Calculations with PET-OMat-S in UPET 0.3.1, one candidate at a time, are used to find which of 9 crystals that contain arsenic has a minimum optical phonon frequency of 35.80 cm⁻¹, allowing 3.00 cm⁻¹.

Each candidate's bulk modulus has been calculated before, and those values are collected below.

```
candidate           bulk modulus (GPa)
Al2In3SbAs4 (Cm)                  51.6
AlIn5Sb3As3 (P3m1)                42.3
Al3Ga2As3P2 (Cm)                  69.3
LiBeAs (P4/nmm)                   60.1
In7AsP6 (R3m)                     56.7
B5Sb3As2 (R3m)                   106.2
B3SbAsP (P3m1)                   121.6
AlTlAsP (P3m1)                    55.7
AlGa3SbAs3 (Pm)                   55.2
```

The choice is guided by a trend seen in earlier results for crystals that contain arsenic: those with a higher bulk modulus mostly have a higher minimum optical phonon frequency as well. To start with, AlTlAsP is calculated and gives 53.79 cm⁻¹. Since the value is above the target, the search moves to a crystal with a lower bulk modulus, namely AlIn5Sb3As3 (42.3 GPa), which gives 23.14 cm⁻¹. A linear estimate places the target at a bulk modulus of around 47.8 GPa, so the next candidate is Al2In3SbAs4, whose bulk modulus is 51.6 GPa. It gives 48.46 cm⁻¹. After three runs, the search ends without a match. Judging by the results gathered so far and the rule that steered the search, the crystal we are looking for should have its bulk modulus somewhere between 42.3 GPa and 51.6 GPa, yet none of the candidates still untried falls in that window. The nearest result came from AlIn5Sb3As3, at 23.14 cm⁻¹.